The task is to find the biaxial strain in the (10-10) plane at which the strain normal to the plane of LiNbO2 (P6_3/mmc) reaches -0.38 %, within 0.07 %. We answer it with HSE06 calculations in the unnamed plane-wave code. Calculations are available only at -2, -1, +1 and +2 %, so the answer has to be chosen from among these settings.

We begin at -2 % and obtain 0.77 %. We know that a crystal that is stretched in a plane usually gets thinner across it. With the value so far too high, this tells us to continue with -1 %, and that run yields 0.37 %.

Taking the last two runs as points on a straight line puts the target at roughly +0.9 %. Running at +1 %, as near to that as the settings allow, gives -0.35 %. That is close enough to the target, and the search is complete after three runs.

In order of execution, the runs just described are summarised below.

\begin{tabular}{lr}
\hline
strain (\%) & normal strain (\%) \\
\hline
-2 & 0.77 \\
-1 & 0.37 \\
1 & -0.35 \\
\hline
\end{tabular}